For Au5Sn (R32), the transverse strain should reach −0.39 %, give or take 0.08 %. The setting varied is the strain along [11-20] under uniaxial stress, and each run uses PBE in VASP 6.6.1. Runs are available only at the following settings: -2, -1, +1 and +2 %.

At −2 %, the starting point, the result is 0.88 %. The value so far is too high. Since a crystal that is stretched in one direction usually shrinks across it, the next setting to try is −1 %, and it gives 0.43 %. A straight line through the last two runs reaches the target at about +0.8 %. The nearest available setting is +1 %, which gives −0.41 %. That is within the tolerance of the target, so the search ends after three runs in total.